# Screening crystals of space group R3m by Debye temperature

Among 13 crystals of space group R3m, we look for a Debye temperature of 594.7 K, within 10.0 K. Calculations with PET-OMat-S in UPET 0.3.1 test the candidates one after another. From earlier calculations, we already have the mean nearest-neighbour distance for each candidate:

\begin{tabular}{lr}
\hline
candidate & mean nearest-neighbour distance (Å) \\
\hline
AlFe4Pd2Bi & 2.5413 \\
Na3SbSe3S & 2.6217 \\
Si5Sn2 & 2.4384 \\
LuFeNiO4 & 2.0104 \\
MgHg4Te2Se3 & 2.7348 \\
Li2VCo3O8 & 1.8316 \\
Co2NiRuSi8 & 2.3242 \\
Ga5Sb2P3 & 2.4412 \\
ZrHfN2 & 2.1224 \\
ZnCd3Se3S & 2.5116 \\
AlGaIn3Sb5 & 2.7742 \\
Zn2Cd3SeS4 & 2.4816 \\
VGaC2 & 1.9221 \\
\hline
\end{tabular}

A rule from earlier results applies to crystals of space group R3m. Those with a larger mean nearest-neighbour distance mostly have a lower Debye temperature. So the mean nearest-neighbour distance guides the choice.

For Co2NiRuSi8, the first candidate, the calculation gives 423.7 K. Below target, so the search turns to a smaller mean nearest-neighbour distance. VGaC2 has 1.9221 Å and gives 461.6 K. The value is below the target. Next is Li2VCo3O8, with a smaller mean nearest-neighbour distance of 1.8316 Å. It gives 599.9 K. Close enough. This is the crystal with a result near 594.7 K, and no more candidates are needed.